# Finding the pressure at which ZnCd2PbSe4 (P3m1) reaches a set lattice parameter a

At which pressure does the lattice parameter a of ZnCd2PbSe4 (P3m1) reach 4.153 Å, within 0.010 Å? We answer this with PBE calculations in Quantum ESPRESSO 7.5. We can only run the calculations at 0, 1.5, 3, 4.5 and 6 GPa.

First setting: 0 GPa. Result: 4.305 Å. The current value is too high. From physics, pressure usually shortens the lattice parameters. That points us to 1.5 GPa, and the run gives 4.246 Å. A straight line through the last two runs reaches the target at about 3.9 GPa. The nearest available setting is 4.5 GPa, which gives 4.148 Å. That is within the tolerance, and the search ends after three runs.